I want to find the biaxial strain in the (0001) plane at which the band gap of LuYO3 (P3m1) reaches 3.88 eV, within 0.01 eV, using PBEsol calculations in FLEUR MaX-R8.1. Before these runs, the structures were relaxed with PBE. For this, I am restricted to runs at -3, -1.5, 0, +1.5 and +3 %.

I started at 0 % and got 3.93 eV. Too high. With a single point I cannot tell the direction, so I tried +1.5 % as well and got 3.88 eV. Close enough to 3.88 eV. Search done.